There are 13 iron-doped crystals that contain silicon to choose from. We want a change in volume per atom of -0.58 %, with a tolerance of 0.08 %. The unnamed code computes one candidate at a time with HSE06. Each candidate's distance to the site's neighbours was calculated before. The values are listed here.

```
candidate  crystal structure                      defect  mean distance to neighbours (Å)
Ni2SiO4               spinel  Fe-doped, cell of 28 atoms                            2.102
SiC              zinc blende  Fe-doped, cell of 54 atoms                            1.890
SiO2                  P3_221  Fe-doped, cell of 27 atoms                            1.751
TiCoSi                 P-62m  Fe-doped, cell of 27 atoms                            2.594
BaSi2                   Pnma  Fe-doped, cell of 48 atoms                            2.538
In2Si2O7                C2/m  Fe-doped, cell of 44 atoms                            1.793
Mn5Si3              P6_3/mcm  Fe-doped, cell of 32 atoms                            2.648
Y2Si2O7               P2_1/m  Fe-doped, cell of 44 atoms                            1.764
CdSiP2                 I-42d  Fe-doped, cell of 40 atoms                            2.441
ZrNi2Si2              I4/mmm  Fe-doped, cell of 25 atoms                            2.248
PtSi                    Pnma  Fe-doped, cell of 32 atoms                            2.562
WSi2                  I4/mmm  Fe-doped, cell of 27 atoms                            2.584
Si                      Cmcm  Fe-doped, cell of 36 atoms                            2.278
```

The choice rests on earlier results for iron-doped crystals that contain silicon. There, a larger distance to the site's neighbours mostly comes with a smaller change in volume per atom.

We start with Fe-doped CdSiP2. The result is -0.94 %.

The value falls short of the target. We pick a smaller distance to the site's neighbours. Fe-doped Si has 2.278 Å and yields -0.58 %.

This crystal meets the target of -0.58 %. The search stops here.